### Identification of a crystal with a prescribed formation energy among crystals of space group P4_2/mnm

Which of 12 crystals of space group P4_2/mnm has a formation energy of −0.604 eV/atom, to within 0.050 eV/atom, is determined by calculating one candidate after another with PBE in VASP 6.6.1.

The candidates are listed below together with their volume per atom, taken from earlier calculations.

| candidate | volume per atom (Å³) |
|---|---|
| Li3CuO3 | 9.9 |
| TbNi4P2 | 13.0 |
| PrNi4Ge2 | 14.8 |
| Li3AuO3 | 10.9 |
| ScCo4Si2 | 12.5 |
| Al3Co | 15.3 |
| HoFe4Ge2 | 14.1 |
| Sm2CrB2 | 17.7 |
| DyNi4P2 | 12.9 |
| TbAl2Fe4 | 14.8 |
| ScNi4As2 | 13.5 |
| Li3AgO3 | 10.9 |

The choice of the next candidate was guided by earlier results for crystals of space group P4_2/mnm, according to which the formation energy mostly rises with the volume per atom. The search is started with DyNi4P2, which gives −0.842 eV/atom. Since the value is too low, the search moves to a larger volume per atom. For HoFe4Ge2, with 14.1 Å³, −0.298 eV/atom is obtained. From a linear estimate, a volume per atom of about 13.4 Å³ is expected to give the target. The calculation is therefore performed for ScNi4As2 (13.5 Å³), the closest remaining candidate, giving −0.585 eV/atom. This is within the tolerance of the target, −0.604 eV/atom, and this crystal is therefore identified as the one sought. The search ended after three runs.